### WMoSe4 (single layer): mean nearest-neighbour distance controlled by biaxial strain in its plane

We sought the biaxial strain in its plane at which the mean nearest-neighbour distance of WMoSe4 (single layer) reaches 2.5279 Å within 0.0010 Å, using GFN1-xTB calculations in tblite. Calculations are available only at the following settings: -1.6, -0.8, 0, +0.8 and +1.6 %.

An initial calculation at +1.6 % yields 2.5444 Å. Because stretching a crystal usually moves its atoms apart, a value that is too high indicates on which side the target lies. The next run was therefore made at 0 % and yielded 2.5330 Å. Drawing a straight line through the two most recent runs gives an estimate of about -0.72 %. The nearest setting available is -0.8 %, which yields 2.5277 Å. The result is within the tolerance, so no further runs were required.